Finding a crystal with a chosen effective hole mass among crystals that contain tantalum

The search covers 9 crystals that contain tantalum. Its aim is an effective hole mass of 3.8 mₑ, within 0.1 mₑ. Each step is one calculation with PBEsol in VASP. Earlier calculations provide the band gap for all candidates. The table gives them.

| candidate | band gap (eV) |
|---|---|
| TaAlPb2O6 (P4/mmm) | 1.414 |
| LiTa2AuO6 (R3) | 1.579 |
| LaTaSn2O6 (R-3) | 2.306 |
| TaAlO4 (Cmmm) | 1.810 |
| Sc2TaNbO8 (Immm) | 2.240 |
| Li4Ta3NbO12 (R3) | 3.543 |
| YTaO4 (P2_1/c) | 2.729 |
| TaNb5N10 (Cm) | 0.753 |
| LiTaNbHO6 (R3) | 2.876 |

This search draws on earlier results for crystals that contain tantalum. In those, the effective hole mass was mostly larger when the band gap was larger. The next candidate is chosen accordingly. The search starts with YTaO4. The result is 3.4 mₑ. A result that is too low calls for a larger band gap. The candidate LiTaNbHO6 has 2.876 eV. It yields 1.6 mₑ. The step to LiTaNbHO6 went the wrong way. The rule of thumb does not always hold. The band gap is one factor among others. A result that is too low calls for a larger band gap. The candidate Li4Ta3NbO12 has 3.543 eV. It yields 3.8 mₑ. The crystal matches the target within the tolerance. No further candidates are needed.